The goal is a band gap of 3.458 eV, within 0.100 eV, among 12 crystals that contain lithium. We calculate candidates one by one with PBE in CP2K.

For each candidate, we already know the formation energy from previous calculations. The table collects these values.

| candidate | structure | formation energy (eV/atom) |
|---|---|---|
| LiAl3Ni12 | P4/mmm | -0.299 |
| LiYF4 | R-3m | -3.604 |
| Li4TaNb3Ge4O20 | Pm | -2.212 |
| Li2HfTa | Pmm2 | 0.390 |
| Li3Pt | Fm-3m | -0.416 |
| LiAl3 | I4/mmm | -0.089 |
| Li6AgBiO6 | R-3m | -1.446 |
| Li2AlGa2Ge | P1 | -0.199 |
| Li3AgSe2 | R-3m | -0.735 |
| LiY3TeSeS3 | P-6 | -1.475 |
| Li2GaInO4 | P2/m | -1.765 |
| Na3LiH4 | Pm-3m | -0.209 |

Earlier results for crystals that contain lithium show that those with a higher formation energy mostly have a smaller band gap. We use this to guide the choice.

1. We begin with Li3AgSe2 and obtain a band gap of 1.435 eV.
2. Too low, so we pick Li2GaInO4, with a lower formation energy of -1.765 eV/atom, and get 2.564 eV.
3. From the last two points, a straight line gave about -2.581 eV/atom for the formation energy at the target. Li4TaNb3Ge4O20, with -2.212 eV/atom, was nearest among those left and gave 3.431 eV.

This is the crystal we look for, and no further candidates are needed.